# Screening of crystals of space group Cm that contain sulfur by band gap

Among 14 crystals of space group Cm that contain sulfur, a crystal with a band gap of 0.960 eV, within 0.100 eV, is sought. Calculations with PBE in VASP are carried out for one candidate after another.

Earlier calculations provide the formation energy of every candidate. The values are shown below.

| candidate | formation energy (eV/atom) |
|---|---|
| KNaPt4Se3S3 | -0.6251 |
| Zn2Cd2HgSeS4 | -0.5739 |
| Zn3Cd5S8 | -0.6801 |
| Rb2K2Se3S3 | -0.7872 |
| Li2CuTeS3I | -0.5774 |
| CsAgH4SO5 | -1.1125 |
| Cd7Te4Se2S | -0.5152 |
| Hg2SeS | -0.1561 |
| Na2P2Te3S3 | -0.3430 |
| ZnNiSeS | -0.3876 |
| Cd3Te2S | -0.4827 |
| Zn3HgTe2SeS | -0.4497 |
| Ag10P2S8I3Cl | -0.2292 |
| CsKH4SO5 | -1.3683 |

A trend known from earlier results for crystals of space group Cm that contain sulfur was used: a higher formation energy mostly goes with a smaller band gap.

First, Hg2SeS is calculated, giving a band gap of 0.000 eV.

A crystal with a lower formation energy is required, as the last value is too low. Zn3HgTe2SeS, whose formation energy is -0.4497 eV/atom, yields 0.335 eV.

A straight line through the last two results puts the target at a formation energy of about -0.9975 eV/atom. Of the remaining candidates, CsAgH4SO5 comes closest (-1.1125 eV/atom), and it gives 3.054 eV.

A straight line through the last two results puts the target at a formation energy of about -0.6021 eV/atom. Of the remaining candidates, KNaPt4Se3S3 comes closest with -0.6251 eV/atom, and it gives 0.987 eV.

The target of 0.960 eV is matched within the tolerance by this crystal, and the search was closed after four runs.